Setting the density of states near the Fermi level of Ti2Cu (I4/mmm) by varying the thickness of a film with (001) faces

In this section I look for the thickness of a film with (001) faces that brings the density of states near the Fermi level of Ti2Cu (I4/mmm) to 1.075 states/eV per atom, within 0.070 states/eV per atom, with calculations done in GPAW at the r2SCAN level. Only the settings 5.3, 10.6, 15.9 and 21.2 Å were available for the runs.

At 5.3 Å, the first calculation gives 2.576 states/eV per atom. Run one used an end setting and came out too high. That leaves settings on one side only. Next is 10.6 Å, which gives 1.687 states/eV per atom. The last step went in the right direction but not far enough, so the next run was made further on at 15.9 Å, which gives 1.213 states/eV per atom. Since the last change moved the value the right way but not far enough, I went further to 21.2 Å, where the result is 1.049 states/eV per atom. This value is sufficiently close to the target, and so no further runs were needed.